## Matching a target bulk modulus within crystals of space group Cm that contain tin

Calculations with PET-OMAD-S in UPET are used, one candidate at a time, to find which of 14 crystals of space group Cm that contain tin reaches a bulk modulus of 66.30 GPa, allowing 4.00 GPa. Values of the formation energy from earlier calculations are available for all candidates and are shown below.

```
candidate     formation energy (eV/atom)
SiSnC                              0.504
In2CdSnSb4                        -0.028
Si2Ge3Sn                           0.053
Na2HgSnSe3S                       -0.605
Hf2Sn2TeS7                        -0.889
Si4GeSnPbC5                        0.488
Tl2CdSnSb4                         0.096
Ga2CdSnSb4                        -0.039
Ba2Li2Cd3Sn3                      -0.400
Cu2HgSnSeS3                       -0.315
GeSnPb3C3                          1.142
Ge7Sn3Pb2                          0.143
Si8SnC3                            0.136
Si4Ge3SnC2                         0.211
```

Earlier results for crystals of space group Cm that contain tin point to a tendency for the bulk modulus to be higher when the formation energy is higher, and the search makes use of this. First to be calculated is Si8SnC3, which comes out at 124.39 GPa. That is too high, so a crystal with a lower formation energy is chosen next: Na2HgSnSe3S, whose formation energy is -0.605 eV/atom. It gives 25.84 GPa. By a linear estimate from the last two results, the target corresponds to a formation energy near -0.301 eV/atom. The closest remaining candidate is Cu2HgSnSeS3 (-0.315 eV/atom), which yields 67.72 GPa. This result lies within the tolerance, and the crystal is the one sought.